### A search among crystals that contain niobium for a wanted density

We seek, among 12 crystals that contain niobium, a crystal with a density of 5.291 g/cm³. A deviation of 0.200 g/cm³ is accepted. Each candidate is calculated separately with CHGNet 0.3.0, using the chgnet package.

Below, the candidates appear with their known mean atomic mass.

```
candidate           mean atomic mass (u)
ZrNbCN (P4/mmm)                     52.5
Nb5C6 (P6_3/mcm)                    48.8
NbP (WC type)                       61.9
NbMo (Cmmm)                         94.4
Ti3NbO8 (C222)                      30.4
NbSi2 (I4/mmm)                      49.7
Nb6P5C (P2/m)                       60.4
Nb2O5 (I4/mmm)                      38.0
BaCaNb2O6 (P4/mmm)                  45.9
Ta3NbO10 (Amm2)                     56.8
NbC (P6_3/mmc)                      52.5
NbMoC2 (Pmm2)                       53.2
```

The choice is guided by a trend. For crystals that contain niobium, those with a higher mean atomic mass mostly show a higher density.

First, ZrNbCN is calculated. Its density is 7.317 g/cm³. This is too high. The next candidate should have a lower mean atomic mass. We take Ti3NbO8, with a mean atomic mass of 30.4 u. It gives 4.133 g/cm³. A straight line through the two latest results suggests a mean atomic mass of about 38.4 u. Since Nb2O5 lies nearest, at 38.0 u, it is calculated next. The value is 3.218 g/cm³. The result for Nb2O5 moved away from the target, against the rule of thumb. The mean atomic mass is not all that counts. The search continues. With the value too low, the next choice is NbSi2, which has a higher mean atomic mass of 49.7 u and gives 5.521 g/cm³. A linear estimate from the last two results points to a mean atomic mass near 48.5 u. The closest candidate left is Nb5C6, with 48.8 u. Its value is 6.556 g/cm³. Contrary to the guide, Nb5C6 took us further from the target. Evidently the mean atomic mass does not decide everything. We go on. We continue with BaCaNb2O6, whose mean atomic mass is lower at 45.9 u, because the last result is too high. This yields 5.489 g/cm³. With this result the target is met. The search ends here.